Among 13 crystals of space group Pm, we want one whose volume per atom is 14.572 Å³, within 0.400 Å³. The volume per atom is calculated for each candidate in turn, with MACE-MPA-0 in MACE. Here is the known mean atomic mass for every candidate.

| candidate | mean atomic mass (u) |
|---|---|
| NiRuSiGe | 65 |
| Ta4CoNi3Si4 | 89 |
| Hf2Ti2CN | 80 |
| Cd2Sn2SeS3 | 80 |
| Ti4Ni4Si3Ge | 49 |
| BaCaTi2O6 | 37 |
| LaYCo4Au4As4 | 111 |
| Ta2Nb2AsP3 | 89 |
| NiPt3Si4 | 95 |
| Hf2Si3GeN8 | 45 |
| Zr4HfVN6 | 57 |
| YScAlInN4 | 41 |
| SiGe5Sb8 | 98 |

Among crystals of space group Pm, those with a higher mean atomic mass mostly have a larger volume per atom as well, judging by earlier results. That shapes which candidate we try.

1. For the first candidate, Ti4Ni4Si3Ge, the volume per atom is 13.478 Å³.
2. Below target, so on to NiRuSiGe, where the mean atomic mass is higher (65 u). It gives 13.689 Å³.
3. The result is below target, so a higher mean atomic mass is called for. Hf2Ti2CN has 80 u and comes out at 14.330 Å³.

This is the crystal we were looking for, so the search stops after three runs.